Among 10 indium-doped crystals, I am looking for one with a maximum gap near the Fermi level of 0.669 eV, within 0.060 eV. I calculate the maximum gap near the Fermi level one candidate at a time with PBE in VASP.

I start from earlier calculations, which give the distance to the site's neighbours for every candidate:

```
candidate	crystal structure	defect	mean distance to neighbours (Å)
CoIrCl6	–	In-doped, sheet, cell of 32 atoms	2.5449
Zn2TeSe	R3m	In-doped, cell of 28 atoms	2.7810
GaAlAs2	R3m	In-doped, cell of 28 atoms	2.6378
MgZnO2	R-3m	In-doped, +1% biaxial strain in the (0001) plane, cell of 28 atoms	2.2293
Mg2ZnCd3Te6	C222	In-doped, cell of 24 atoms	2.9623
MgSnAs2	I-42d	In-doped, cell of 32 atoms	2.6663
MgZn3O4	Pm-3m	In-doped, cell of 32 atoms	2.2115
AlN	zinc blende	In-doped, cell of 54 atoms	2.1085
Cd2SeS	P3m1	In-doped, cell of 36 atoms	2.6487
Ti2GaCuO6	R3	In-doped, cell of 40 atoms	2.1734
```

Among indium-doped crystals, earlier results show that a larger distance to the site's neighbours mostly goes with a smaller maximum gap near the Fermi level. I let this guide which candidate to try. The first calculation, for In-doped Ti2GaCuO6, gives 0.951 eV. Since the result is too high, I moved to In-doped MgZnO2, whose distance to the site's neighbours is larger at 2.2293 Å. The result is 2.002 eV. The rule of thumb failed for In-doped MgZnO2, whose result moved away from the target. The distance to the site's neighbours alone does not settle it, so the search continues. Since the result is too high, I moved to In-doped MgSnAs2, whose distance to the site's neighbours is larger at 2.6663 Å. The result is 0.426 eV. Drawing a straight line through the two latest results suggests a distance to the site's neighbours of roughly 2.5989 Å. The closest remaining crystal is In-doped GaAlAs2, at 2.6378 Å, which yields 0.668 eV. This crystal meets the target of 0.669 eV, and I stopped the search here.